Problem: which of 14 films that contain tellurium has an electron affinity of 3.430 eV, within 0.030 eV? The electron affinity is calculated with HSE06 in VASP, one candidate at a time. The geometries come from an earlier relaxation with r2SCAN.

The table gives the band gap of the candidates, taken from earlier calculations.

| candidate | crystal structure | film | band gap (eV) |
|---|---|---|---|
| MgZnCd3Te5(11-20) | R3m | 9.0 Å | 2.4 |
| CdPb4Te4S(11-20) | R3m | 4.4 Å | 1.9 |
| Cd2TeS(11-20) | R3m | 8.7 Å | 2.2 |
| PbTe(010) | NiAs type | 11.6 Å | 0.8 |
| Sn3TeSe2(100) | Immm | 8.7 Å | 0.9 |
| Zn5Te4Se(010) | Cm | 6.4 Å | 2.4 |
| Sc2GeTe4(100) | I-4m2 | 5.9 Å | 1.4 |
| GaInTeS2(010) | Imm2 | 15.0 Å | 2.7 |
| InBiTe2(11-20) | R-3m | 4.5 Å | 1.0 |
| Zn2CdHg3Te6(010) | Cm | 20.1 Å | 1.3 |
| ZnHg4Te5(11-20) | R3m | 6.8 Å | 1.5 |
| Cd4Te2SeS(11-20) | R3m | 6.6 Å | 2.3 |
| SnPbTeSe(100) | P4/nmm | 8.8 Å | 1.0 |
| SnPb4Te5(11-20) | R-3m | 9.1 Å | 1.2 |

In earlier results for films that contain tellurium, the band gap and the electron affinity mostly move in opposite directions: a larger band gap, a smaller electron affinity. This trend guides the search among the candidates.

1. First candidate: SnPb4Te5(11-20), with 3.706 eV.
2. The value is above the target. The next candidate, CdPb4Te4S(11-20), has a larger band gap of 1.9 eV and yields 3.425 eV.

This crystal meets the target 3.430 eV within the tolerance, so it is the one sought. The search ends after two runs.